At which pressure does the lattice parameter b of GaInO3 (C2/m) reach 3.123 Å, within 0.003 Å? Calculations with PBEsol in VASP 6.6.1 answer this. The choice of setting is limited to 0, 2, 4, 6 and 8 GPa.

The calculation at 2 GPa comes first. It gives 3.136 Å. At this point the value is too high. The next setting follows from a known fact: pressure usually shortens the lattice parameters. So we take 4 GPa. This gives 3.123 Å. That is close enough. The search took two runs.